Our aim was to tune the pressure until the density of BaSnO3 (cubic perovskite) came within 0.02 g/cm³ of 6.88 g/cm³. All runs were done in the unnamed plane-wave code with PBE. The calculations could be done at -1, 0, 1.8, 4.2, 9, 18, 30, 45 and 60 GPa only.

We started at 1.8 GPa and got 7.02 g/cm³. So far the value is too high. We know that pressure raises the density, so the next step was 0 GPa, which gave 6.93 g/cm³.

A linear estimate based on the last two runs gives about −1.0 GPa. We ran −1 GPa, as close to that as possible, and obtained 6.88 g/cm³. This meets the target of 6.88 g/cm³ within the tolerance, which ends the search.

For reference, the following table collects every run described above in the order they were done.

| pressure (GPa) | density (g/cm³) |
|---|---|
| 1.8 | 7.02 |
| 0 | 6.93 |
| −1 | 6.88 |